Which of 12 crystals of space group P31m that contain sulfur has a longitudinal speed of sound of 4.466 km/s, within 0.060 km/s? The longitudinal speed of sound is calculated with PBEsol in the unnamed code, one candidate at a time.

The table gives the known mean atomic mass for every candidate.

| candidate | mean atomic mass (u) |
|---|---|
| MgCd5SeS5 | 69 |
| Zn6Te3SeS2 | 77 |
| Cd6SeS5 | 76 |
| Cd6Se5S | 92 |
| MgZn5Te3S3 | 69 |
| Cd5HgSeS5 | 83 |
| Cd6Te3Se2S | 104 |
| Mg3ZnCd2Se3S3 | 58 |
| Cd6Te3SeS2 | 100 |
| ZnCd5SeS5 | 72 |
| Al2GaAg3S6 | 53 |
| AlGa2Ag3S6 | 57 |

Among crystals of space group P31m that contain sulfur, a higher mean atomic mass has mostly gone with a lower longitudinal speed of sound in earlier results, and the choice follows this.

Al2GaAg3S6 comes first and yields 5.110 km/s. Too high, hence Cd6SeS5, with mean atomic mass 76 u, which is higher. It gives 4.047 km/s. Too low, hence Mg3ZnCd2Se3S3, with mean atomic mass 58 u, which is lower. It gives 4.473 km/s. This is the crystal sought. The search took three runs.